Calculations with PBEsol in VASP were made for one candidate after another, to find among 11 crystals that contain copper one with a maximum zone-centre phonon frequency without LO shift of 703 cm⁻¹ within 20 cm⁻¹.

The known values of mean atomic mass for the candidates were:

```
candidate                 mean atomic mass (u)
Hf2AlCu (P4/mmm)                        111.88
AlNiCuRh (Pmm2)                          63.03
Cu3Ir (Pmm2)                             95.71
MnAlCu2 (Heusler)                        52.25
CoCuPdPt (Pmmm)                         105.99
In2CuAsS2 (I-4m2)                        72.04
Cu4NCl (P-43m)                           50.61
Cs2InCuCl6 (P-3m1)                       65.69
CuSn2 (fluorite)                        100.32
Cu4BrN (P-43m)                           58.02
CuWO3 (cubic perovskite)                 59.08
```

Earlier results for crystals that contain copper had shown that those with a higher mean atomic mass mostly had a lower maximum zone-centre phonon frequency without LO shift. This guided the choice of candidates.

1. Cs2InCuCl6 was calculated first and gave 266 cm⁻¹.
2. The value lay below the target. Cu4NCl, with a lower mean atomic mass of 50.61 u, was calculated next and gave 692 cm⁻¹.

The result matched the target of 703 cm⁻¹ within the tolerance, so this crystal was the one sought.